We searched 10 crystals of space group Cm that contain oxygen for a longitudinal speed of sound of 7.64 km/s (within 0.09 km/s). The longitudinal speed of sound of each candidate was computed in turn with MACE-MPA-0 in MACE 0.3.16.

The mean nearest-neighbour distance of each candidate is known from earlier calculations and is listed below.

| candidate | mean nearest-neighbour distance (Å) |
|---|---|
| Zr3Hf4TiO4 | 2.2600 |
| CdCu5O6 | 1.9726 |
| Zn5FeO6 | 2.0062 |
| ZnCdSn2O6 | 2.0494 |
| ZrHfNb2O8 | 2.0648 |
| LaLuTaAsO8 | 1.9590 |
| ZrHfInTlO6 | 2.0565 |
| Zn2Al3GaO8 | 1.9207 |
| MgCu5O6 | 1.9583 |
| Y2ScAlO6 | 1.9846 |

Earlier results for crystals of space group Cm that contain oxygen show that those with a larger mean nearest-neighbour distance mostly have a lower longitudinal speed of sound, and we use this to guide the choice among them.

We begin with Zr3Hf4TiO4, whose longitudinal speed of sound comes out at 5.14 km/s.

This is too low, so we turn to a crystal with a smaller mean nearest-neighbour distance: ZnCdSn2O6, whose mean nearest-neighbour distance is 2.0494 Å. It gives 5.24 km/s.

Being below the target, this calls for a candidate with a smaller mean nearest-neighbour distance. Zn2Al3GaO8, at 1.9207 Å, gives 7.61 km/s.

The result falls within the tolerance, so this is the crystal the search was after.